For SrAu5 (P6/mmm), the transverse strain depends on strain along [0001] under uniaxial stress. Which value gives 0.31 %, within 0.06 %? PBE calculations in the unnamed plane-wave code decide. The choice of settings is fixed. Calculations can be done at -1.5, -0.75, +0.75 and +1.5 %, and at no other values.

Run one is at +1.5 %. It yields -0.51 %.

We know that a crystal that is stretched in one direction usually shrinks across it. The current value is too low. This points to -0.75 % as the next setting. The result is 0.32 %.

This is within the tolerance. The search ends.